The target is an ionisation energy of 5.168 eV for SiC (zinc blende), with a tolerance of 0.005 eV. We vary the thickness of a hydrogen-capped film with (110) faces and compute each setting with PBE in VASP. Before these calculations, we relax the crystal structures with PBEsol. We restrict the calculations to the settings 6.2, 10.8, 15.4 and 20 Å, since the setup admits no others.

The first run, at 20 Å, gives 5.070 eV. The value from the first run is too low. That run used an extreme setting, so the search moves to the one side left open and tries 15.4 Å. The result is 5.076 eV. Not far enough yet. The next run goes on to 10.8 Å and returns 5.091 eV. The direction is right and the step too small. We run next at 6.2 Å, which yields 5.167 eV. This lies within the tolerance, and the search ends after four runs.

We collect every run from the steps above in the following table, in the order of execution.

| thickness (Å) | ionisation energy (eV) |
|---|---|
| 20 | 5.070 |
| 15.4 | 5.076 |
| 10.8 | 5.091 |
| 6.2 | 5.167 |